# Screening crystals of space group P-6m2 for a specified degree of spin polarisation near the Fermi level

Find, among 9 crystals of space group P-6m2, one with a degree of spin polarisation near the Fermi level of 15.61 % within 0.90 %. Each candidate is calculated in turn with optB88-vdW in VASP. The geometries come from an earlier relaxation with another method, PBE+D3(BJ).

The candidates, with their known mean atomic mass:

| candidate | mean atomic mass (u) |
|---|---|
| VBiSe4 | 95.97 |
| ReWSe2S2 | 98.69 |
| VFeSe2S2 | 54.81 |
| VWSe2S2 | 76.14 |
| VAsSe4 | 73.62 |
| VGaSe2S2 | 57.12 |
| VPSe4 | 66.30 |
| VMoS4 | 45.86 |
| VSbSe4 | 81.43 |

Earlier results for crystals of space group P-6m2 show that a higher mean atomic mass mostly goes with a lower degree of spin polarisation near the Fermi level. This guides the choice.

1. The search begins with VSbSe4, giving 24.76 %.
2. This is too high, so a crystal with a higher mean atomic mass comes next: VBiSe4, with a mean atomic mass of 95.97 u. It gives 15.42 %.

The search ends here: this crystal is the one sought, after two runs.